Search of crystals of space group P2_1/c that contain oxygen for a specified value of mean nearest-neighbour distance

From a set of 13 crystals of space group P2_1/c that contain oxygen, a crystal with a mean nearest-neighbour distance of 2.03 Å is sought, with a tolerance of 0.03 Å. The mean nearest-neighbour distance is computed for one candidate at a time using PBE in the unnamed plane-wave code. Each candidate is listed below together with its mean atomic mass, which is already known.

```
candidate  mean atomic mass (u)
TiGeO4                       31
TiO2                         27
La2NiSnO6                    55
HfSe2O6                      48
SnSe2O6                      41
Gd2LuScO6                    63
Ba2CoH6O6                    29
TiTaO4                       49
TiVO4                        27
TiRuO4                       35
MgSiO3                       20
IrWO4                        73
RbPH2O4                      23
```

Among crystals of space group P2_1/c that contain oxygen, a higher mean atomic mass has mostly been found together with a larger mean nearest-neighbour distance in earlier results, and the search is directed accordingly.

TiRuO4 is taken as the first candidate. The calculated mean nearest-neighbour distance is 1.99 Å.

Since the result falls short of the target, the next candidate should have a higher mean atomic mass. SnSe2O6, at 41 u, is selected and yields 1.77 Å.

For SnSe2O6, the value departs from the target rather than approaching it. This indicates that other factors besides the mean atomic mass play a role. The search goes on. Being below the target, this result points to a crystal with a higher mean atomic mass. Gd2LuScO6, whose mean atomic mass is 63 u, gives 2.16 Å.

A linear estimate from the two most recent results puts the target near a mean atomic mass of 56 u. The nearest remaining candidate is La2NiSnO6 (55 u), which yields 2.16 Å.

Being above the target, this result points to a crystal with a lower mean atomic mass. HfSe2O6, whose mean atomic mass is 48 u, gives 1.76 Å.

The straight line through the two latest results reaches the target at a mean atomic mass near 53 u. TiTaO4, whose mean atomic mass of 49 u is the closest among those left, gives 2.01 Å.

This crystal meets the criterion, and no further candidates need to be examined.